### Screening of crystals of three elements for a target band gap

Among 14 crystals of three elements, a crystal with a band gap of 0.947 eV, within 0.200 eV, is sought. Candidates are calculated one after the other with HSE06 in Quantum ESPRESSO. Prior to these calculations, all structures were relaxed with r2SCAN.

For all candidates, the mean atomic mass is known in advance. The values are given in the following table.

| candidate | structure | mean atomic mass (u) |
|---|---|---|
| HfSiO4 | F-43m | 45 |
| CaHgF4 | P4/mmm | 53 |
| Rb2PtI6 | Fm-3m | 125 |
| Sr2AuP | Heusler | 101 |
| TiSi3C4 | P3m1 | 23 |
| TaNbO5 | Pm | 51 |
| Ba2CdO3 | Pnma | 73 |
| Mg3CoF8 | C2/m | 24 |
| CsMgF3 | cubic perovskite | 43 |
| HfZnO3 | R-3 | 58 |
| YScO3 | P2_1/m | 36 |
| Cs2PtI6 | Fm-3m | 136 |
| MgHg3O4 | P-4m2 | 86 |
| Ba3MgO4 | Pm-3m | 63 |

The selection is guided by a trend seen in earlier results for crystals of three elements: where the mean atomic mass is higher, the band gap is mostly smaller.

A first calculation was made for Mg3CoF8, giving 4.521 eV. The last result lies above the target, which points to a crystal with a higher mean atomic mass. Ba2CdO3, at 73 u, produces 3.249 eV. Since the result was too high, Sr2AuP was chosen next for its higher mean atomic mass of 101 u. A value of 0.920 eV was obtained. The target of 0.947 eV is met by this crystal, so the search is ended here.